Candidates: 12 crystals of three elements. Target: a minimum direct gap of 3.4 eV, within 0.1 eV. Method PBEsol, code VASP, one candidate per run. Earlier calculations give the mean nearest-neighbour distance of each candidate:

```
candidate  structure  mean nearest-neighbour distance (Å)
Na2Pd3Se4       Fddd                                2.593
Rb3AuGe4        Pmmn                                2.884
SrAl2Te4        I422                                2.755
Ta2Nb4S15         Cm                                2.376
Ti3GeO8           Pm                                1.820
MgSnO2          Pmmn                                2.148
HfGeO3          I4/m                                1.913
AlB3N4         P-43m                                1.637
K3InF6         Fm-3m                                2.341
CsAsCl4         Cmmm                                2.615
Y3GaO6            R3                                2.087
AlGa5As6        Pmm2                                2.452
```

Trend from earlier results, limited to crystals of three elements: larger mean nearest-neighbour distance, mostly smaller minimum direct gap. Candidates are picked accordingly.

Starting with CsAsCl4 gives a minimum direct gap of 2.2 eV.

Too low. The next choice is Ta2Nb4S15, whose mean nearest-neighbour distance is smaller at 2.376 Å. It yields 0.5 eV.

Contrary to the rule of thumb, Ta2Nb4S15 is further from the target than the previous candidate. The mean nearest-neighbour distance is not the only factor. To bring the value up, AlB3N4 is taken next, with a smaller mean nearest-neighbour distance of 1.637 Å. It gives 3.4 eV.

The target value 3.4 eV is met by this crystal, and the search stops.